At which biaxial strain in the (001) plane does Al2GaInAs3P (Pm) have a mean nearest-neighbour distance of 2.4395 Å, within 0.0006 Å? The calculations below, done with PBEsol in VASP 6.6.1, answer this. We can only run the calculations at 0, +0.5, +1 and +1.5 %.

The first run, at 0 %, gives 2.4362 Å. The value so far is too low. Since stretching a crystal usually moves its atoms apart, the next run was +0.5 %, which gave 2.4398 Å. This lies within the tolerance of the target, which ends the search.